### The thickness of a film with (11-20) faces required for a target electron affinity of MgZnO2 (P3m1)

Calculations with LDA in CP2K are used to find the thickness of a film with (11-20) faces that brings the electron affinity of MgZnO2 (P3m1) to 3.842 eV, within 0.010 eV. Structural relaxation preceded these calculations and used PBEsol. Calculations are available only at the following settings: 4.9, 6.5, 8.2 and 9.8 Å.

The first run, at 9.8 Å, gives 4.055 eV. A value that is too high at an extreme setting leaves one direction open. The search moves to 6.5 Å, which gives 3.941 eV. Still short of the target, the next run goes further, to 4.9 Å, and yields 3.844 eV. The value falls inside the tolerance around the target, 3.842 eV, and the search ends.

The runs described above are listed below in the order in which they were made.

```
thickness (Å)	electron affinity (eV)
9.8	4.055
6.5	3.941
4.9	3.844
```